This memo describes a search among 9 crystals with the Heusler structure for a crystal whose elastic constant C12 is 113.2 GPa, within 6.0 GPa. Each candidate is calculated in turn with PET-OMat-S in UPET 0.3.1.

The following table gives the volume per atom of the candidates, based on earlier calculations.

| candidate | volume per atom (Å³) |
|---|---|
| GaNi2Ru | 12.467 |
| AlRu2Mo | 14.249 |
| TiTaRu2 | 15.288 |
| MnTlNi2 | 14.320 |
| ScInPd2 | 17.863 |
| Ac2ZnSn | 32.337 |
| MgCdAg2 | 18.960 |
| AgPd2Ge | 15.971 |
| Ti2NbPt | 16.111 |

In earlier results for crystals with the Heusler structure, the volume per atom and the elastic constant C12 mostly move in opposite directions, so that a larger volume per atom tends to mean a lower elastic constant C12. The candidates are picked with this in mind. First, MnTlNi2 is calculated, giving 122.9 GPa. The result is above the target. We therefore move to a crystal with a larger volume per atom, namely TiTaRu2 (15.288 Å³), which gives 184.9 GPa. For TiTaRu2, the value moved away from the target rather than toward it. The volume per atom is therefore not all that counts, and the search goes on. Since the value is too high, the next choice is MgCdAg2, with a larger volume per atom of 18.960 Å³. The result is 64.2 GPa. From the last two results, a straight line reaches the target at a volume per atom of roughly 17.469 Å³. The remaining candidate closest to this is ScInPd2, at 17.863 Å³, and it gives 109.1 GPa. That value is close enough to 113.2 GPa, so this crystal is the one sought, found after four runs.